For InAs (zinc blende), the task is to tune the thickness of a film with (110) faces until the minimum direct gap is 0.412 eV, within 0.060 eV. Each setting is calculated with PBEsol in GPAW. Only the settings 4.3, 8.6, 12.9 and 17.2 Å are available for runs.

At 12.9 Å, the starting point, the result is 0.562 eV. This is too high. A single run says nothing about which way the value moves, so we tried 17.2 Å as well and got 0.403 eV. This result is inside the tolerance, so the search is complete.